## Screening crystals that contain phosphorus by formation energy

Which of 9 crystals that contain phosphorus has a formation energy of -0.3107 eV/atom, within 0.0060 eV/atom? To answer this, PBEsol calculations in VASP were run for one candidate at a time.

Earlier calculations had already given the volume per atom for every candidate. These values are shown in the table.

| candidate | volume per atom (Å³) |
|---|---|
| Li4P3C2N (Amm2) | 20.2 |
| AlInSbP (Cm) | 26.9 |
| Ga2In3As2P3 (Imm2) | 24.2 |
| CaAgP (P-62m) | 19.2 |
| Ga4SbP3 (P6_3mc) | 21.9 |
| GaIn5As3P3 (Cm) | 25.8 |
| Al2Ga4Sb3P3 (Pm) | 24.3 |
| Ni3Sn2P2 (R-3m) | 15.1 |
| AlIn2AsP2 (Cm) | 24.5 |

Earlier results for crystals that contain phosphorus showed that those with a larger volume per atom mostly had a higher formation energy. This trend guided the choice of candidates.

For Ga4SbP3, the first candidate, the result was -0.2860 eV/atom. Since the value exceeded the target, Li4P3C2N was chosen for its smaller volume per atom of 20.2 Å³. Its result was -0.1247 eV/atom. The result for Li4P3C2N moved away from the target, against the rule of thumb, so the volume per atom was not all that counted. The search continued. Since the value exceeded the target, Ni3Sn2P2 was chosen for its smaller volume per atom of 15.1 Å³. Its result was -0.3133 eV/atom. Ni3Sn2P2 met the target with -0.3133 eV/atom, after three runs.